Question: which of 9 crystals of space group I-4 has a maximum zone-centre phonon frequency without LO shift of 799.70 cm⁻¹, within 20.00 cm⁻¹? The maximum zone-centre phonon frequency without LO shift is calculated for one candidate at a time, with MACE-MPA-0 in MACE. Candidates with their known mean atomic mass:

| candidate | mean atomic mass (u) |
|---|---|
| VBeAg2Se4 | 73.9 |
| B2AsPO8 | 21.3 |
| Mg4SiGeO8 | 23.3 |
| HfWS4 | 81.8 |
| Hf2TaAlO8 | 57.7 |
| MgZnPb2Sb4 | 123.9 |
| MgZnGe2Sb4 | 90.2 |
| GaCuBS4 | 38.9 |
| MgZnSn2Sb4 | 101.8 |

Among crystals of space group I-4, a higher mean atomic mass mostly goes with a lower maximum zone-centre phonon frequency without LO shift, according to earlier results. The choice follows this.

The first calculation, for B2AsPO8, gives 1106.87 cm⁻¹. Since the value is too high, a crystal with a higher mean atomic mass is chosen next. This is Hf2TaAlO8, with 57.7 u, and it gives 794.88 cm⁻¹. Match found. The search ends with this crystal.